The density of states near the Fermi level of TiNbRu2 (Pmma) depends on the biaxial strain in the (001) plane. We seek the setting that gives 0.749 states/eV per atom, within 0.008 states/eV per atom, using calculations with PBE in VASP. Runs may be carried out at -2, -1, 0, +1 and +2 %, and at no other settings.

A first calculation at +1 % gives a value of 0.701 states/eV per atom. This is too low. With a single run the direction is not yet known, so a second run is made at -1 %. It gives 0.629 states/eV per atom. A straight line through the last two runs reaches the target at about +2.3 %. The nearest available setting is +2 %, which gives 0.754 states/eV per atom. This agrees with the target within the tolerance, and the search concludes.